The task is to find the biaxial strain in the (0001) plane that brings the mean nearest-neighbour distance of SnPbSbCl (R3m) to 3.053 Å, within 0.002 Å. Each run uses r2SCAN in VASP. Runs are possible at -1, 0, +1 and +2 % only.

A first run at -1 % returns 3.005 Å.
So far the result is too low, and stretching a crystal usually moves its atoms apart. The next run therefore uses 0 % and yields 3.023 Å.
A linear estimate from the last two runs puts the target near +1.7 %. The run at +2 %, the closest setting available, gives 3.052 Å.
This meets the target of 3.053 Å within the tolerance, so no further run follows.